Question: which of 15 crystals of space group I4mm has a density of 4.62 g/cm³, within 0.30 g/cm³? The density is calculated with SevenNet-l3i5 in SevenNet 0.13.0, one candidate at a time.

Already known for all candidates is the mean atomic mass:

```json
[
  {"candidate": "HfTa2Nb2N5", "mean atomic mass (u)": 80},
  {"candidate": "Sr3ScNbO7", "mean atomic mass (u)": 43},
  {"candidate": "CsLaIrO4", "mean atomic mass (u)": 75},
  {"candidate": "HfNb2Mo2N5", "mean atomic mass (u)": 63},
  {"candidate": "TaNb3Ge4Bi2Sb2", "mean atomic mass (u)": 118},
  {"candidate": "Al3NiW", "mean atomic mass (u)": 65},
  {"candidate": "RbLaIrO4", "mean atomic mass (u)": 69},
  {"candidate": "BaTi2PbO6", "mean atomic mass (u)": 54},
  {"candidate": "TaNbMoC3", "mean atomic mass (u)": 68},
  {"candidate": "K2OsBrCl5", "mean atomic mass (u)": 58},
  {"candidate": "CrWN2", "mean atomic mass (u)": 66},
  {"candidate": "TiTaNbSi3", "mean atomic mass (u)": 68},
  {"candidate": "GaIn4SbAs4", "mean atomic mass (u)": 95},
  {"candidate": "VWGe", "mean atomic mass (u)": 102},
  {"candidate": "CaLaScO4", "mean atomic mass (u)": 41}
]
```

Among crystals of space group I4mm, those whose mean atomic mass is higher have mostly shown a higher density in earlier results. The search uses this as a guide.

First up is TaNbMoC3, at 10.16 g/cm³. To come down, the next choice is CaLaScO4, whose mean atomic mass of 41 u is lower. It gives 4.47 g/cm³. That matches the target of 4.62 g/cm³, so this is the crystal sought, found after two runs.